At which thickness of a film with (110) faces does the density of states near the Fermi level of Nb5CN4 (I4/m) come to 0.495 states/eV per atom? The tolerance is 0.005 states/eV per atom. Runs are done with PBEsol in the unnamed code. Calculations can be done for 4.9, 9.9, 14.8 and 19.7 Å and for no other settings.

Starting point: 19.7 Å. Result: 0.395 states/eV per atom. An extreme setting was used for the first run. The value it gave was too low. The search can only move one way from there. 9.9 Å came next. It gave 0.435 states/eV per atom. The value moved toward the target but did not reach it. 4.9 Å, further on, gives 0.497 states/eV per atom. This is close enough. The search is complete after three runs.

The runs described so far are collected in the table below, first to last.

\begin{tabular}{lr}
\hline
thickness (Å) & DOS within 0.2 eV of the Fermi level (states/eV per atom) \\
\hline
19.7 & 0.395 \\
9.9 & 0.435 \\
4.9 & 0.497 \\
\hline
\end{tabular}